**Finding a crystal with a target Fermi velocity among crystals that contain gallium**

Using WC in Elk 10.4.9, we compute the Fermi velocity of 12 crystals that contain gallium one by one until a candidate reaches 6.0 ×10⁵ m/s within 0.3 ×10⁵ m/s. The crystal structures come from a prior relaxation with PBEsol.

We list the known mean atomic mass of the candidates below.

```
candidate     structure  mean atomic mass (u)
CaGa2              R-3m                  59.8
LiGaCdPt          F-43m                  96.0
AlGaCo2          P4/mmm                  53.6
BaGa2            P6/mmm                  92.3
Ga2Pt      antifluorite                 111.5
Li2GaPd           F-43m                  47.5
SrGa2            P6/mmm                  75.7
Ga2Au      antifluorite                 112.1
LiGaAuPt          F-43m                 117.2
ErGa3        Cu3Au type                  94.1
GaSb               Cmcm                  95.7
CaGa2            P6/mmm                  59.8
```

For crystals that contain gallium, a higher mean atomic mass mostly goes with a higher Fermi velocity in earlier results. We use this trend to choose the next candidate.

AlGaCo2 comes first, with a calculated Fermi velocity of 2.6 ×10⁵ m/s.

The value falls short of the target. We therefore choose SrGa2, whose mean atomic mass is higher at 75.7 u, and obtain 5.9 ×10⁵ m/s.

The value matches the target of 6.0 ×10⁵ m/s within the tolerance, so this crystal ends the search after two runs.